**On the strain along [100] under uniaxial stress at which MgAg2GeSe4 (I-4) attains a set volume per atom**

The search concerns MgAg2GeSe4 (I-4): which strain along [100] under uniaxial stress gives a volume per atom of 25.801 Å³, within 0.005 Å³? It is carried out with PET-MAD-S 1.6 in UPET. The available settings are limited to -0.8, 0, +0.8 and +1.6 %.

A first run at +0.8 % gives 25.843 Å³.

The value so far is too high. Since stretching a crystal usually gives it more volume, 0 % was run next. It gave 25.804 Å³. The target of 25.801 Å³ is met within the tolerance. The search is complete after two runs.